Identifying crystals of space group I4/mmm that contain chlorine with a target elastic constant C12

Which of 11 crystals of space group I4/mmm that contain chlorine has an elastic constant C12 of 11.83 GPa, within 1.00 GPa? To answer this, the elastic constant C12 is calculated candidate by candidate at the PET-OMat-S level using UPET.

The formation energy of each candidate, known from earlier calculations, is listed below.

| candidate | formation energy (eV/atom) |
|---|---|
| Sc2TiS4Cl2 | -1.54 |
| K3Cd2Cl7 | -1.67 |
| Mg3H2Cl4 | -1.29 |
| K3Fe2Cl7 | -1.48 |
| K3Co2Cl7 | -1.40 |
| K2CdCl4 | -1.74 |
| Na5BrCl4 | -1.90 |
| Li5BrCl4 | -1.89 |
| Na3AuCl4 | -1.45 |
| Li3AuCl4 | -1.44 |
| Ag3AuCl4 | -0.41 |

Among crystals of space group I4/mmm that contain chlorine, previous calculations show that a higher formation energy generally accompanies a higher elastic constant C12. The selection is informed by this correlation.

The initial calculation, for Li5BrCl4, returns an elastic constant C12 of 9.35 GPa.

The result is below the target, so K2CdCl4, with a higher formation energy of -1.74 eV/atom, is calculated next and gives 7.57 GPa.

For K2CdCl4, the value departed from the target rather than approaching it, which shows that the formation energy is not the sole factor. Further candidates are considered. Since the result lies below the target, the next candidate should have a higher formation energy. The choice is K3Cd2Cl7 (-1.67 eV/atom), giving 11.31 GPa.

The target is reproduced within the tolerance, and this crystal is accordingly selected.